Finding a crystal with a given Debye temperature among crystals that contain lanthanum

We are looking for a Debye temperature of 541.33 K, within 10.00 K, among 15 crystals that contain lanthanum. The Debye temperature is calculated for one crystal at a time, with MACE-MPA-0 in MACE. We start from the volume per atom of the candidates, which earlier calculations provide:

```
candidate	volume per atom (Å³)
AcLa (P4/mmm)	41.064
LaGe3 (Cu3Au type)	22.049
LaTiAlPbO6 (P4_2/mmc)	11.848
Ba2LaNbO6 (C2/m)	16.674
La2InBiO6 (P-6m2)	17.089
LaBi2 (Cmmm)	32.799
LaNd (R-3m)	36.230
La2SnPbO6 (R-3)	16.705
LaGdV2O8 (I-4m2)	14.951
LaNbC2 (P4/mmm)	14.895
LaRu3As2 (P6/mmm)	17.766
La3InN (Pm-3m)	26.784
LaLuScAlO6 (R3)	12.935
La2TeSO2 (Aem2)	21.499
LaYCO (R3m)	17.153
```

Among crystals that contain lanthanum, a larger volume per atom has mostly gone with a lower Debye temperature in earlier results, which tells us where to look.

1. Our first calculation is for AcLa, and it gives a Debye temperature of 143.56 K.
2. Being below the target, the result points to a smaller volume per atom. For LaTiAlPbO6 (volume per atom 11.848 Å³), the calculation gave 542.79 K.

That matches the target of 541.33 K, so the search ends with this crystal.